We set out to find which of 11 crystals with the Heusler structure that contain aluminium has a maximum zone-centre phonon frequency without LO shift of 246 cm⁻¹, within 3 cm⁻¹, calculating the maximum zone-centre phonon frequency without LO shift with r2SCAN in VASP 6.6.1 for one candidate at a time.

Previous calculations provide the mean nearest-neighbour distance for all candidates, which are summarised in the table that follows.

| candidate | mean nearest-neighbour distance (Å) |
|---|---|
| MnAlRu2 | 2.5771 |
| MgSc2Al | 3.0008 |
| MnAlCu2 | 2.5598 |
| MnAlFe2 | 2.5259 |
| AlGaRu2 | 2.5904 |
| Lu2MgAl | 3.1022 |
| MgAlIr2 | 2.6235 |
| MnAlCo2 | 2.4515 |
| NbAlRu2 | 2.6654 |
| VAlFe2 | 2.4499 |
| AlGaNi2 | 2.4831 |

The selection was guided by the trend seen earlier for crystals with the Heusler structure that contain aluminium, in which a larger mean nearest-neighbour distance mostly comes with a lower maximum zone-centre phonon frequency without LO shift. The search opened with NbAlRu2, which gave 308 cm⁻¹. That was higher than wanted, so the search continued with MgSc2Al, which has a larger mean nearest-neighbour distance at 3.0008 Å. Its result was 288 cm⁻¹. This is too high, so we turned next to a crystal with a larger mean nearest-neighbour distance, namely Lu2MgAl, whose mean nearest-neighbour distance is 3.1022 Å. It gave 246 cm⁻¹. The search therefore stopped with this crystal as the one being looked for.